Target: a density of 5.441 g/cm³ for Ti2CoSi (F-43m), within 0.010 g/cm³. The setting varied is biaxial strain in the (001) plane, and the density is calculated with PBE using GPAW 26.7.0. Runs are available only at -2, -1, 0, +1 and +2 %.

First, at 0 %: 5.561 g/cm³. So far the value is too high, and stretching a crystal usually lowers its density. On that basis +2 % is next. Outcome: 5.447 g/cm³. The result meets the target (5.441 g/cm³) within tolerance. Search complete.